Matching a target band gap within a set of films that contain gallium

Sequential PBE calculations in VASP are used to identify, among 11 films that contain gallium, a crystal with a band gap of 1.87 eV within 0.08 eV.

Previously calculated mean nearest-neighbour distances for all candidates are as follows.

| candidate | crystal structure | film | mean nearest-neighbour distance (Å) |
|---|---|---|---|
| AlGa2P2N(100) | Imm2 | 7.3 Å | 2.13 |
| AlGa2P3(100) | Cmc2_1 | 11.6 Å | 2.35 |
| GaAlN2(11-20) | R-3m | 4.4 Å | 2.03 |
| AlGa2As2P(010) | Imm2 | 8.0 Å | 2.41 |
| AlGaO3(0001) | R-3 | 13.4 Å | 1.88 |
| Li2AlGaO4(010) | C2/m | 4.3 Å | 1.88 |
| GaRu2P(001) | P2_1 | 9.7 Å | 2.37 |
| ZrGa3(100) | I4/mmm | 3.9 Å | 2.69 |
| Ga3SbAsP(010) | Cm | 4.1 Å | 2.40 |
| Al3Ga2As5(100) | I-4m2 | 8.1 Å | 2.46 |
| SrZrGaSb(010) | Amm2 | 4.2 Å | 2.87 |

For films that contain gallium, a smaller band gap is mostly found together with a larger mean nearest-neighbour distance, according to earlier results. Candidates are chosen accordingly.

For Al3Ga2As5(100), the first candidate, the calculated band gap is 1.13 eV. The result is too low. Next is a crystal with a smaller mean nearest-neighbour distance: AlGa2P3(100), with 2.35 Å. It gives 1.69 eV. The last value lies below the target. Moving to a smaller mean nearest-neighbour distance, AlGa2P2N(100) (2.13 Å) is calculated, and 0.46 eV is obtained. The rule of thumb fails for AlGa2P2N(100), showing that mean nearest-neighbour distance is an incomplete guide. Further candidates are evaluated. We are below the target, and a crystal with a smaller mean nearest-neighbour distance comes next: Li2AlGaO4(010), at 1.88 Å. Its result is 1.92 eV. This crystal is therefore identified as the one sought, and no further candidates are examined.